Searching crystals that contain tellurium for a chosen band gap

Among 13 crystals that contain tellurium, we look for a band gap of 0.43 eV with a tolerance of 0.08 eV. The band gap of each candidate is calculated with PBE+D3(BJ) in Quantum ESPRESSO 7.5, one at a time. All structures had first been relaxed with PBEsol. The properties were then calculated with another method. The table below lists the mean atomic mass of each candidate, which is already known.

```
candidate,mean atomic mass (u)
Cs2HgTe2 (Pbam),144.3
Cd4TeSeS2 (Cm),90.0
GeSb2Te2Se2 (R-3m),104.2
MgTe (wurtzite),76.0
Cd2Hg2Te2SeS (Pmm2),124.0
HgCdTe2 (R3m),142.1
Rb3KNa4Te4 (P-43m),74.8
Mg8Cd2TeSeS8 (Pm),44.1
Zn2Hg2Te2SeS (P3m1),112.3
ZnHgTeSe (P3m1),118.1
Mg3CdTe3Se (Pmm2),80.9
Be3CdTe3Se (Pmm2),75.2
MgTe (rock salt),76.0
```

Earlier results for crystals that contain tellurium show that those with a higher mean atomic mass mostly have a smaller band gap. This rule guides the choice of the next candidate.

1. First, Rb3KNa4Te4 is calculated. The result is a band gap of 2.00 eV.
2. To lower the result, we choose a higher mean atomic mass. The candidate Cd2Hg2Te2SeS (124.0 u) gives 0.00 eV.
3. From the last two results, a straight line points to a mean atomic mass near 113.4 u. Zn2Hg2Te2SeS is nearest among those left, with 112.3 u, and gives 0.00 eV.
4. This is too low, so the next candidate should have a lower mean atomic mass. We take GeSb2Te2Se2, whose mean atomic mass is 104.2 u. It gives 0.00 eV.
5. Too low. Following the rule of thumb, we pick Cd4TeSeS2, with a lower mean atomic mass of 90.0 u. The result is 0.48 eV.

This matches the target of 0.43 eV within the tolerance, so this crystal is the one we are looking for.